The question is which of 8 films with (001) faces has a maximum atomic spin moment of 0.73 μB, within 0.06 μB. The maximum atomic spin moment is calculated with PBE in FLEUR, one candidate at a time.

Here are the densities of states near the Fermi level of the candidates, taken from calculations done before:

\begin{tabular}{lrrr}
\hline
candidate & crystal structure & film & DOS within 0.2 eV of the Fermi level (states/eV per atom) \\
\hline
Fe(001) & bcc & 21.3 Å & 1.081 \\
FeCo2Ni2Pd(001) & – & 12 Å, Pd at the surface & 1.043 \\
CoRh2(001) & – & 12 Å, Co at the surface & 1.432 \\
Co2Ni3H5(001) & – & 9 Å, Co at the surface & 0.793 \\
Ni(001) & fcc & 3.5 Å & 1.734 \\
Co(001) & fcc & 12.3 Å & 1.150 \\
CrTe(001) & rock salt & 17.2 Å & 0.452 \\
Ta2Fe(001) & – & 10 Å, Fe at the surface & 1.554 \\
\hline
\end{tabular}

Earlier results for films with (001) faces show that those with a higher density of states near the Fermi level mostly have a smaller maximum atomic spin moment. That is a useful guide when choosing the next candidate. For Co(001), the first one tried, the maximum atomic spin moment is 1.90 μB. That is too high, so the next candidate should have a higher density of states near the Fermi level: Ni(001), with 1.734 states/eV per atom. It gives 0.76 μB. So this crystal is the one, found after two runs.